Tuning the band gap of N2O (Pnma) through the pressure

The question is at which pressure the band gap of N2O (Pnma) reaches 10.3 eV, within 0.1 eV. It is answered by G0W0@PBEsol calculations in VASP. All structures had been relaxed beforehand, with HSE06+D3. The runs are restricted to 0, 1, 2 and 4 GPa.

A first run at 0 GPa gives 10.7 eV.
Too high a value was returned by the first run, made at an extreme setting. This left settings on a single side, of which 1 GPa was taken next. It gave 10.3 eV.
The result lies close enough to the target, and no further runs are needed. In total, two runs were made.